We calculate the effective hole mass of 8 crystals of space group F-43m that contain oxygen one after another, with PBE in CP2K, until one lands within 0.090 mₑ of 1.370 mₑ. Earlier calculations give the band gap of each candidate:

| candidate | band gap (eV) |
|---|---|
| K2ZrZnO4 | 1.830 |
| BaCaYAsO6 | 3.374 |
| CaLaTiAlO6 | 2.753 |
| ZnCdRh4O8 | 0.729 |
| BaSrHfTiO6 | 2.351 |
| BaCaYPO6 | 4.332 |
| CaMgRh4O8 | 1.030 |
| CaZnRh4O8 | 0.775 |

In crystals of space group F-43m that contain oxygen, a larger band gap usually comes with a smaller effective hole mass, according to earlier results. The search relies on this.

1. The first calculation treats CaMgRh4O8 and yields 3.381 mₑ.
2. Since the value is too high, we choose BaCaYAsO6, whose band gap is larger at 3.374 eV. Its result is 1.382 mₑ.

This crystal is the one the search looks for, and the search ends after two runs.